## Dependence of the uniaxial stress of SrCaTeS (R3m) on the strain along [0001] under uniaxial stress

The aim is to find the strain along [0001] under uniaxial stress at which the uniaxial stress of SrCaTeS (R3m) reaches -0.979 GPa, within 0.100 GPa. Calculations with MACE-MPA-0 in MACE are used to answer this. Calculations are available only at the settings -2, -1, +1 and +2 %.

A first calculation at +2 % gives a value of 1.063 GPa. The value so far is too high. Since more stretching needs more tensile stress, the next run used +1 %, which gave 0.527 GPa. A straight line through the last two runs reaches the target at about -1.8 %. The nearest available setting is -2 %, which gives -1.025 GPa. The result falls within the tolerance, which ends the search after three runs.